Among 13 crystals of space group P6_3mc that contain carbon, one is sought whose density is 5.2 g/cm³, within 0.2 g/cm³. Each candidate is calculated in turn, using r2SCAN in the unnamed plane-wave code.

The table below lists the mean atomic mass of each candidate. These values are already known.

```
candidate   mean atomic mass (u)
TiNbAlC                    44.94
MoC                        53.98
TiRuWC                     86.20
ZrTaAlC                    77.79
SnC                        65.36
ErNbInC                    96.75
WC                         97.93
CuCSN                      30.41
ScAuC                      84.65
YInCO                      57.93
NbC                        52.46
Zr2Mo2SiC3                 54.81
TiNbInC                    66.90
```

The choice is guided by earlier results. For crystals of space group P6_3mc that contain carbon, those with a higher mean atomic mass mostly show a higher density.

The search begins with CuCSN, which gives 3.0 g/cm³.

This is too low. So the next candidate should have a higher mean atomic mass. It is TiNbAlC, with a mean atomic mass of 44.94 u. It gives 5.3 g/cm³.

So this crystal meets the target of 5.2 g/cm³. The search stops.